**Screening crystals of four elements for one particular band gap**

Which of 13 crystals of four elements has a band gap of 0.94 eV, within 0.10 eV? The band gap is calculated with r2SCAN+D3(BJ) in the unnamed plane-wave code, one candidate at a time.

For every candidate, the mean atomic mass is already known:

| candidate | structure | mean atomic mass (u) |
|---|---|---|
| AlGaCu2Te4 | I-4 | 91.77 |
| YSc2InN4 | P2/m | 43.71 |
| Zn2Cd4TeS5 | P3m1 | 72.36 |
| NaTiWO4 | P3m1 | 45.53 |
| ZrTiGe2O8 | C222 | 34.36 |
| W2MoTe3Se3 | Cm | 120.37 |
| Nb2PdSe2S4 | C2/m | 64.27 |
| Zn3CdS2O2 | Amm2 | 50.58 |
| YScGaN3 | P3m1 | 40.93 |
| ZrHf2Se2S4 | C2/m | 81.60 |
| La3Ti3Al2C2 | P4mm | 63.83 |
| PbH9C3Cl | P2_1/m | 20.55 |
| ScGaIn2O6 | R3 | 44.03 |

The choice of candidates draws on a trend seen in crystals of four elements. There, a higher mean atomic mass mostly goes with a smaller band gap. The first candidate is ZrHf2Se2S4. Its band gap comes out at 1.06 eV. This is above the target. A candidate with a higher mean atomic mass should help, and AlGaCu2Te4 has one, at 91.77 u. Its result is 1.00 eV. This crystal is the one the search was looking for.